**Required thickness of a film with (001) faces for a given minimum direct gap of Na3AsS4 (I-43m)**

I want to know at what thickness of a film with (001) faces the minimum direct gap of Na3AsS4 (I-43m) comes to 2.1 eV, within 0.1 eV, and I determine this from PBEsol calculations run in GPAW. My runs are limited to 7, 10.5, 14 and 17.5 Å.

My first setting was 10.5 Å, which gives 1.8 eV. The value is below the target. With only one point I cannot tell which way to move, so I ran a second calculation at 14 Å, which gives 1.6 eV. The change went the wrong way, so the next setting is 7 Å, on the opposite side. It yields 2.1 eV. The result is within tolerance of the target, so no further runs are needed. Total: three runs.